Search for a target effective electron mass among crystals that contain tin

From a set of 9 crystals that contain tin, a crystal with an effective electron mass of 0.36 mₑ, within 0.02 mₑ, is to be found. For this, GLLB-SC calculations in GPAW are carried out on one candidate after another. The underlying structures are those obtained from an earlier relaxation with rev-vdW-DF2.

The table below lists the band gap of each candidate, as obtained in earlier calculations.

| candidate | structure | band gap (eV) |
|---|---|---|
| GeSnSb4Te8 | C2/m | 0.35 |
| SiSnP2 | R3m | 1.18 |
| GeSnBi4Te8 | C2/m | 0.81 |
| MgGeSn2O4 | Cm | 3.06 |
| Ge3SnSe4 | Pm | 1.14 |
| SnPbO3 | P4mm | 2.86 |
| ZnSnO2 | Aem2 | 2.70 |
| SnPbBr4 | C2/m | 3.73 |
| Sn2BiSb3Te8 | Cm | 0.39 |

Among crystals that contain tin, earlier results indicate that a larger band gap mostly goes with a larger effective electron mass. The search uses this as a guide. Beginning with GeSnBi4Te8, the calculation yields an effective electron mass of 0.14 mₑ. Because the result lies below the target, the choice falls on a crystal with a larger band gap, namely ZnSnO2 (2.70 eV). The calculated value is 0.56 mₑ. As the value is too high, a candidate with a smaller band gap is selected, namely SiSnP2, with 1.18 eV. Its result is 0.35 mₑ. This crystal is therefore the one sought, and the search ends here.